Finding the pressure that gives SnS2 (CdI2 type) the phonon-limited electron mobility at 300 K we want

We run Quantum ESPRESSO with PBE+D3(BJ) on SnS2 (CdI2 type) and change the pressure until the phonon-limited electron mobility at 300 K lands on 110.2 cm²/(V s), within 5.0 cm²/(V s). The mobility also draws on other calculations: HSE06 bands from VASP, and GGA electron–phonon couplings from Quantum ESPRESSO. The runs are limited to 0, 1.5, 3 and 4.5 GPa, and nothing in between.

We begin with 3 GPa, which gives 138.1 cm²/(V s). We're above the target, but with a single run we can't tell which direction helps. So we run at 1.5 GPa and get 108.3 cm²/(V s). We hit the target at 1.5 GPa, with 108.3 cm²/(V s), after two runs.